## Which of the crystals that contain magnesium has the wanted bulk modulus

Our target is a bulk modulus of 96.64 GPa, with a tolerance of 7.00 GPa, somewhere among 14 crystals that contain magnesium. We calculate the candidates one by one with LDA in the unnamed code. The following table gives the volume per atom for each candidate, as obtained in earlier calculations.

| candidate | volume per atom (Å³) |
|---|---|
| MgSiO3 (R-3) | 8.564 |
| Mg2SiGeAs4 (I-4) | 23.296 |
| MgAg (CsCl type) | 16.930 |
| Mg5CdSe6 (P3m1) | 25.611 |
| Mg4ZnCdSe6 (P3m1) | 24.970 |
| MgO (wurtzite) | 11.390 |
| Na2MgHg (P6_3/mmc) | 24.630 |
| Mg2AgAu (P4/mmm) | 16.754 |
| MgSnO3 (R-3) | 10.981 |
| Mg2HgSeS2 (Cm) | 23.753 |
| Mg3Zn2CdSe6 (P3m1) | 24.331 |
| MgZn4CdSe6 (P3m1) | 23.039 |
| MgZnAl4O8 (F-43m) | 9.192 |
| Mg2ZnCd2HgTe6 (C2) | 31.673 |

In earlier results for crystals that contain magnesium, the bulk modulus has mostly been lower where the volume per atom is larger, so the volume per atom serves as a guide for picking candidates. First up is MgZn4CdSe6, with a result of 64.00 GPa. The target lies above this result, so the search continues with MgAg, which has a smaller volume per atom of 16.930 Å³. It yields 82.04 GPa. A straight line through the last two results puts the target at a volume per atom of about 11.986 Å³. Of the candidates left, MgO comes nearest (11.390 Å³), and it gives 102.57 GPa. This is the crystal the search was looking for.